# Pressure as a control parameter for the density of Al2O3 (C2/m)

This section determines the pressure at which the density of Al2O3 (C2/m) equals 3.728 g/cm³ to within 0.009 g/cm³, using PBEsol calculations in GPAW. The available runs are restricted to 0, 2.5, 5, 7.5 and 10 GPa, and no intermediate settings can be computed.

A first calculation at 0 GPa gives 3.554 g/cm³.

The current value is too low. It is known that pressure raises the density. The search therefore moves to 5 GPa, which yields 3.645 g/cm³.

A straight line through the last two runs reaches the target at about 9.6 GPa. The nearest available setting, 10 GPa, gives 3.733 g/cm³.

With this result inside the tolerance, the search ends.